For NbC (rock salt), which strain along [001] under uniaxial stress brings the Drude plasma energy to 7.620 eV, within 0.007 eV? We calculate it with r2SCAN, using the unnamed plane-wave code. The available runs are at -0.75, 0, +0.75 and +1.5 % only.

Starting from 0 %, we obtain 7.652 eV. This is above the target, and one run is not enough to know which way to move. At +0.75 % the result is 7.632 eV. A straight line through the last two runs reaches the target at about +1.20 %. The nearest available setting is +1.5 %, and it gives 7.599 eV. The two neighbouring settings +0.75 % and +1.5 % give results on either side of 7.620 eV, and both are outside the tolerance. +0.75 % is the nearer of the two, with 7.632 eV. If we connect the two results with a straight line, it meets 7.620 eV at about +1.02 %.

Here are all of those runs together, in the order we ran them.

```
strain (%)  Drude plasma energy (eV)
0                              7.652
0.75                           7.632
1.5                            7.599
```